We search for the strain along [001] under uniaxial stress that brings the minimum direct gap of GaIn4P5 (Imm2) to 1.44 eV, with a tolerance of 0.01 eV. Each run uses GLLB-SC in GPAW. Before the calculations, each structure was relaxed using PBEsol. The choice of settings is limited to -1.5, 0, +1.5 and +3 %.

A first run at 0 % returns 1.61 eV.

This is too high, and one run does not show which way to go. A second run at -1.5 % gives 1.64 eV.

The wrong direction was taken. On the other side, at +3 %, the result is 1.44 eV.

The result lies within the tolerance, and the target of 1.44 eV is met after three runs.